The question is at which share of Ni replaced by Pd the lattice parameter c of Fe2CoNi (Pmma) reaches 10.1836 Å, within 0.0100 Å. We answer it with EAM calculations in LAMMPS. The available runs are at 0, 25, 50 and 75 % only.

We start at 75 % and get 10.3588 Å. The first run used an end of the available range and gave a value above the target. Only settings on one side remain, so 50 % is run next. It gives 10.2751 Å. The linear estimate from the last two runs is about 23 %. The nearest setting we can use is 25 %: 10.1867 Å. That is inside the tolerance. No further runs are needed.